# Finding the strain along [0001] under uniaxial stress that gives InAlN2 (P3m1) a chosen volume per atom

We want to know at which strain along [0001] under uniaxial stress the volume per atom of InAlN2 (P3m1) reaches 13.017 Å³, within 0.010 Å³. We answer this with r2SCAN calculations in VASP 6.6.1. Runs are available at -1.5, -0.75, 0, +0.75 and +1.5 % and at no other settings.

At -1.5 %, the starting point, the calculation yields 12.846 Å³. The value obtained so far is too low. Since stretching a crystal usually gives it more volume, the next run uses 0 %, which gives 12.938 Å³. At +1.5 %, the available setting closest to the linear estimate of +1.29 % from the last two runs, the result is 13.038 Å³. The target lies between the results at 0 % and +1.5 %, so the next run is at +0.75 %, between them. It gives 12.987 Å³. We therefore have to stop without a setting that meets the target. The results for +0.75 % and +1.5 % bracket the target of 13.017 Å³, but both miss the tolerance. +1.5 % comes closest, giving 13.038 Å³. A straight line between the two results crosses the target at about +1.19 %.